To find the biaxial strain in the (010) plane that brings the volume per atom of K3GaSe3 (P2_1/c) to 32.43 Å³ within 0.08 Å³, a series of PBE calculations was run in GPAW. Calculations are, however, available only at -4.5, -3, -1.5 and 0 %, so the answer must be drawn from these settings alone.

A first calculation at 0 % produces 32.66 Å³. It is known that stretching a crystal usually gives it more volume. As the result obtained so far is too high, the search moves accordingly to −3 %, where the value is 32.15 Å³. On a linear estimate, the target should be met at approximately −1.4 %. The closest setting on offer is −1.5 %, and there the result is 32.26 Å³. The available settings do not permit the target to be met. The results for −1.5 % and 0 %, which are neighbours, lie on either side of 32.43 Å³, yet each misses it by more than the tolerance. −1.5 % gives the closest value, 32.26 Å³. A straight line between the two results crosses the target at around −0.9 %.